The task is to find the biaxial strain in the (110) plane at which HgPbSe2 (P-4m2) has a band gap of 0.743 eV, within 0.005 eV. The calculations are carried out with HSE06 in the unnamed plane-wave code. Calculations are possible at 0, +1, +2 and +3 %, but not at any setting in between.

We start at +3 %, which gives 0.656 eV. At the extreme setting the value is too low. With no setting further out to try, the search has to continue on the opposite side, and +2 % is the next candidate. Its result is 0.703 eV. A linear estimate from the last two runs puts the target at about +1.1 %. The nearest setting we can use is +1 %, giving 0.743 eV. With 0.743 eV at +1 %, the target is met, after three runs in all.

For reference, all of the runs are collected in the following table in the order they were made.

```
strain (%)  band gap (eV)
3                   0.656
2                   0.703
1                   0.743
```